The task is to find which of 12 crystals that contain barium has a minimum direct gap of 2.0 eV, within 0.1 eV. We shall calculate the minimum direct gap with r2SCAN in VASP 6.6.1, taking one candidate after another. From earlier calculations we already know the mean nearest-neighbour distance of each candidate:

\begin{tabular}{lrr}
\hline
candidate & structure & mean nearest-neighbour distance (Å) \\
\hline
Ba2TaSbO6 & Fm-3m & 2.224 \\
BaSr2Ge3O9 & P4/mmm & 2.072 \\
Ba2BiSbO6 & C2/m & 2.180 \\
BaScGeF & P4/nmm & 2.703 \\
Ba2SrSn3O9 & P4/mmm & 2.219 \\
Ba3CaTa2O9 & P6\_3/mmc & 2.167 \\
Ba2InSbO6 & Fm-3m & 2.196 \\
Ba2YInSe5 & Cmc2\_1 & 2.812 \\
BaZn2AsP & P4mm & 2.609 \\
BaSrTiPbO6 & Pmm2 & 2.118 \\
BaLi2O2 & I4\_1/amd & 1.978 \\
BaSi2 & Pnma & 2.731 \\
\hline
\end{tabular}

For crystals that contain barium, earlier results suggest that the minimum direct gap is mostly smaller where the mean nearest-neighbour distance is larger. This is our guide in choosing the next candidate.

First, BaSrTiPbO6: the calculation gives 2.2 eV. The result is above the target, so the next candidate should have a larger mean nearest-neighbour distance. We choose Ba3CaTa2O9, with 2.167 Å, and get 4.2 eV. This time the rule of thumb fails: Ba3CaTa2O9 is further from the target than before. So mean nearest-neighbour distance is not all that counts, and we keep going. We are above the target, so we go to BaSi2, whose mean nearest-neighbour distance is larger at 2.731 Å. This gives 1.2 eV. Using a linear estimate from the last two results, the target should lie at a mean nearest-neighbour distance of about 2.581 Å. The nearest candidate left is BaZn2AsP, at 2.609 Å, which gives 0.3 eV. The result for BaZn2AsP has moved away from the target, against the rule of thumb, so mean nearest-neighbour distance is not all that counts. We carry on with the search. Since the value is too low, we look for a smaller mean nearest-neighbour distance. Ba2BiSbO6 has 2.180 Å, and its result is 3.3 eV. Too high. Following the rule of thumb, we move to a larger mean nearest-neighbour distance and try Ba2TaSbO6 (2.224 Å), which gives 2.0 eV. That falls within the tolerance, so the search among the crystals is complete.